For 12 crystals that contain aluminium, the minimum direct gap is not yet known. The crystal that reaches 4.4 eV, within 0.1 eV, is located by calculating the candidates successively with PBE in ABINIT 10.8.3. Before these calculations, the structures were relaxed with a different method, PBEsol.

The candidates, together with their known mean atomic mass, are as follows:

| candidate | structure | mean atomic mass (u) |
|---|---|---|
| Al3SbAs2 | I-4m2 | 58.8 |
| Al5BN6 | R3 | 19.1 |
| TaAlPb2O6 | P4/mmm | 71.8 |
| Al3InO6 | R-3 | 29.2 |
| Al5GaP6 | Pm | 32.5 |
| AlAgSe2 | I-42d | 73.2 |
| AlGa2N3 | Immm | 34.7 |
| AlInAsP | R3m | 61.9 |
| AlGaO3 | R-3 | 28.9 |
| BaHfAl2O6 | I-42m | 46.6 |
| ScZnAlO4 | R3m | 28.8 |
| Al7GaN8 | Cm | 23.2 |

Among crystals that contain aluminium, a higher mean atomic mass has generally gone together with a smaller minimum direct gap in earlier results, and the search makes use of this.

Starting with Al3InO6, one obtains a minimum direct gap of 3.9 eV. Being too low, this result points to a crystal with a lower mean atomic mass. The choice falls on Al7GaN8 (23.2 u), which yields 3.9 eV. As the result falls short of the target, the next candidate should have a lower mean atomic mass. Al5BN6, with 19.1 u, gives 4.4 eV. Since this result is within the tolerance, the crystal in question is the one looked for.